# Adjustment of biaxial strain in the (111) plane to reach the required maximum zone-centre phonon frequency without LO shift of ScS (rock salt)

For ScS (rock salt), the biaxial strain in the (111) plane was sought at which the maximum zone-centre phonon frequency without LO shift equalled 295.85 cm⁻¹ to within 1.00 cm⁻¹. All runs used PBE in VASP. No runs could be made outside the settings 0, +1.5, +3 and +4.5 %.

The search started at 0 %, which gave 303.77 cm⁻¹.

The initial setting was at one end of the range, and the result was too high. All remaining candidates lay on one side of it. The next run used +1.5 % and gave 295.24 cm⁻¹. The tolerance was met, and the search ended here.